### Tuning the volume per atom of HfSi4GeN8 (Pm) by means of the biaxial strain in the (001) plane

At what biaxial strain in the (001) plane does the volume per atom of HfSi4GeN8 (Pm) reach 11.57 Å³, to within 0.04 Å³? This is answered with a series of SevenNet-l3i5 calculations in SevenNet. The workflow supports runs at the following settings only: -2.4, -1.2, 0, +1.2 and +2.4 %.

A first calculation at 0 % returns 11.98 Å³. At this point the result is too high. It is known that stretching a crystal usually gives it more volume, so the search moves to -1.2 %, obtaining 11.79 Å³.

A linear estimate from the last two results puts the target at roughly -2.6 %, so the next run is at -2.4 %. It gives 11.58 Å³. This lies within the tolerance, so the search ends.